The task here is to find, among 13 crystals of space group C2/m, a crystal whose transverse speed of sound is 2.28 km/s within 0.10 km/s. Each candidate is calculated in turn with PET-OMat-S in UPET 0.3.1.

The table below gives the mean atomic mass of each candidate, which is known beforehand.

| candidate | mean atomic mass (u) |
|---|---|
| Ta3W2C5 | 97 |
| LaY3Al8 | 52 |
| Ge4Sn3Se7 | 86 |
| ZrWSn2Se4S4 | 80 |
| FeNi4 | 58 |
| TaV2CrC4 | 48 |
| Co3Ni2Si10 | 38 |
| Sc4AlGaN6 | 30 |
| Ge5TeSe4 | 81 |
| Li4BrCl3 | 27 |
| Mg6TeSe5 | 56 |
| Y2ScInN4 | 49 |
| Ag3Mo5 | 100 |

For crystals of space group C2/m, earlier results indicate that the transverse speed of sound is mostly lower where the mean atomic mass is higher. The choice of candidates follows this trend. Our first calculation is for LaY3Al8, and the result is 3.67 km/s. The result lies above the target, and we therefore turn to a crystal with a higher mean atomic mass: Ge4Sn3Se7, whose mean atomic mass is 86 u. It gives 2.25 km/s. The result agrees with the target within the tolerance, so the search ends with this crystal.